### Adjusting the band gap of PbSe (rock salt) by varying the strain along [111] under uniaxial stress

We look for the strain along [111] under uniaxial stress that brings the band gap of PbSe (rock salt) to 1.23 eV within 0.02 eV, calculating with B3LYP in VASP 6.6.1. The possible settings for a run are limited to -3.6, -2.4, -1.2 and 0 %, so the answer has to be found among these values.

A first calculation at 0 % returns 1.45 eV.

The value obtained at the extreme setting used first is too high. This leaves only the settings on one side to be examined, beginning with −2.4 %, for which the calculation gives 1.24 eV. The deviation from the target is now within the tolerance. The search therefore ends after two runs.